Which biaxial strain in the (100) plane gives Mg4Si2GeSnO12 (P1) a volume per atom of 12.655 Å³, within 0.020 Å³? We address this with SevenNet-l3i5 calculations in SevenNet 0.13.0. Calculations are available only at -1, 0, +1 and +2 %.

We start at 0 %. This gives 12.347 Å³. The result to date is too low. The next step follows from the fact that stretching a crystal usually gives it more volume. Setting +1 % gives 12.499 Å³. A linear estimate places the target near +2.0 %. The closest available setting is +2 %. The run gives 12.666 Å³. The search is complete after three runs, as this result lies within the tolerance.